Looking through crystals that contain bromine for a set formation energy

The task is to find, among 9 crystals that contain bromine, one with a formation energy of -0.5684 eV/atom, give or take 0.0600 eV/atom. Each candidate is calculated in turn with optB88-vdW in VASP.

The following table shows the volume per atom of each candidate. These values come from earlier calculations.

| candidate | volume per atom (Å³) |
|---|---|
| InCuBrCl (Amm2) | 25.55 |
| InAgBrCl (Amm2) | 27.64 |
| Cs2BrCl (P4/mmm) | 36.95 |
| K2BrCl (P4/mmm) | 28.63 |
| Rb2BrCl (P4/mmm) | 32.10 |
| Tl2BrCl (P4/mmm) | 30.05 |
| ZrAsBr (P3m1) | 26.75 |
| InAuBrCl (Amm2) | 25.52 |
| ScV2BrN2 (P-6m2) | 13.17 |

Past calculations on crystals that contain bromine point to a trend. A larger volume per atom mostly comes with a lower formation energy. This guides the choice of candidates.

1. Starting with Rb2BrCl, we get -2.1244 eV/atom.
2. The result is too low. The next pick is InAuBrCl, with a smaller volume per atom of 25.52 Å³. It returns -0.5954 eV/atom.

This crystal is the one the search was looking for.